**Finding the strain along [001] under uniaxial stress that gives Ni3PdSi4 (Pm) the wanted mean nearest-neighbour distance**

We want the strain along [001] under uniaxial stress at which Ni3PdSi4 (Pm) has a mean nearest-neighbour distance of 2.3286 Å, within 0.0007 Å. The calculations for this are done with PET-OMat-S in UPET 0.3.1. We can only run the calculations at the following settings: -2, -1, 0, +1 and +2 %. Values in between are not available.

At 0 %, the first calculation gives 2.3208 Å. The value so far is too low. Since stretching a crystal usually moves its atoms apart, the next run uses +2 %, and it gives 2.3283 Å. We have hit the target of 2.3286 Å closely enough, so no more runs are needed. In total the search took two runs.